Sought is the biaxial strain in the (100) plane at which CaMgF4 (P4/mmm) has a strain normal to the plane of 0.92 % (within 0.20 %). Calculations with PBE in CP2K are used for this. The runs are restricted to -2, -1, +1 and +2 %.

The search is started at −2 %, where 1.87 % results. It is known that a crystal that is stretched in a plane usually gets thinner across it. With the current value too high, the search was therefore moved to −1 %, which gave 0.92 %. The target of 0.92 % is reached within the tolerance. No further settings were tried.